## Tuning the band gap of LuAlO3 (Imma) by shear strain between [100] and [010]

We searched for the shear strain between [100] and [010] that brings the band gap of LuAlO3 (Imma) to 4.521 eV within 0.006 eV, calculating each setting with WC in FLEUR MaX-R8.1. Each structure was first relaxed with r2SCAN, and these calculations started from the result. Calculations are available only at 0, +1.5, +3 and +4.5 %, so the answer is limited to these settings.

Starting at 0 %, we obtain 4.472 eV. With the first run at an extreme setting giving too low a value, there was only one way to go, and +3 % was run next, giving 4.523 eV.

This is within the tolerance, which ends the search after two runs. By interpolation between the runs, 4.521 eV itself corresponds to about +2.88 %.